Take Al3AsPN (P3m1). Which biaxial strain in the (0001) plane gives it a density of 3.135 g/cm³, to within 0.006 g/cm³? We'll find out by running MACE-MPA-0 in MACE. The choices are -1, 0, +1 and +2 %. Those are the only settings we can run.

At +1 %, the result is 3.090 g/cm³. That's our starting point. So far the value is too low. We know that stretching a crystal usually lowers its density. So the next setting is 0 %. It gives 3.132 g/cm³. Close enough to 3.135 g/cm³. We can stop.